For LiBr (rock salt) we are looking for the share of Br replaced by I that gives a volume per atom of 25.8 Å³, with a tolerance of 0.3 Å³. The calculations use PBEsol in VASP 6.6.1. The list of possible settings is short: 0, 25, 50, 75 and 100 %. Nothing outside that list can be run.

A first run at 75 % gives 24.4 Å³. The value is below the target, and one point doesn't show us the direction. A second run at 25 % gives 21.4 Å³. From the last two runs, a linear estimate says about 98 %. We go to 100 %, as close as we can get, and the result is 25.7 Å³. Close enough, so no further runs are needed.

Laid out in order, the runs look like this.

\begin{tabular}{lr}
\hline
share replaced (\%) & volume per atom (Å³) \\
\hline
75 & 24.4 \\
25 & 21.4 \\
100 & 25.7 \\
\hline
\end{tabular}